Aim: among 10 crystals of space group P4/mmm, find one with an effective hole mass of 0.42 mₑ, within 0.05 mₑ. Candidates are calculated one by one with PBE in VASP.

Earlier calculations give the following band gap for the candidates.

```
candidate    band gap (eV)
Ti2SnPbO6            1.289
ScAlN2               0.726
LaScAl2O6            1.950
Na5AuSO2             1.974
SrLi4Se2Br2          2.698
CsPbIBr2             1.556
SrZrAl2O6            1.722
Ba2Sr2TeSe3          1.961
KScTi2O6             1.373
SrLi4Te2Br2          2.303
```

For crystals of space group P4/mmm, band gap and effective hole mass have mostly risen together in earlier results: a larger band gap, a larger effective hole mass. Candidates are picked accordingly.

First candidate: KScTi2O6, with an effective hole mass of 1.44 mₑ.

The result is too high. The next candidate is ScAlN2, with a smaller band gap of 0.726 eV. It gives 0.29 mₑ.

Being below the target, this result points to a crystal with a larger band gap. Ti2SnPbO6, whose band gap is 1.289 eV, gives 0.42 mₑ.

This crystal meets the target within tolerance, found after three runs. End of search.